**Searching crystals that contain copper for a target formation energy**

We have 12 crystals that contain copper and want one whose formation energy is -0.195 eV/atom, give or take 0.020 eV/atom. The formation energy is calculated with PBEsol in the unnamed code, one candidate at a time. Earlier calculations already give the mean nearest-neighbour distance of each candidate, listed below.

| candidate | structure | mean nearest-neighbour distance (Å) |
|---|---|---|
| V7Cu | I4/mmm | 2.52 |
| AlCu2Pt | Heusler | 2.56 |
| CoCu2Ag | P2 | 2.54 |
| CuRh | Pmmn | 2.56 |
| CuAu7 | Fm-3m | 2.85 |
| CuCl | zinc blende | 2.29 |
| Na3LiCu4O4 | Imm2 | 1.96 |
| CuAg3 | Cu3Au type | 2.79 |
| Ga2CuAgSe4 | I-4 | 2.43 |
| Ga2CuPSeS | C222_1 | 2.31 |
| SrZn4Cu | Cmmm | 2.65 |
| ZrHfCu | I4mm | 2.80 |

Previous calculations on crystals that contain copper show a pattern: where the mean nearest-neighbour distance is larger, the formation energy is mostly higher as well. This steers our choice.

We began with ZrHfCu, whose formation energy comes out at -0.150 eV/atom.

That is too high, so we moved to a crystal with a smaller mean nearest-neighbour distance: CuAg3, at 2.79 Å. It gives 0.073 eV/atom.

For CuAg3 the result moved away from the target, which shows that the mean nearest-neighbour distance alone does not settle it. The search continues. To bring the value down to the target, we chose a crystal with a smaller mean nearest-neighbour distance, namely AlCu2Pt at 2.56 Å. The result is -0.355 eV/atom.

From the last two points, a straight line suggests a mean nearest-neighbour distance of about 2.65 Å. We picked SrZn4Cu, the closest remaining candidate at 2.65 Å, and got -0.187 eV/atom.

That does it. SrZn4Cu gives -0.187 eV/atom, which meets the target of -0.195 eV/atom, after four runs in total.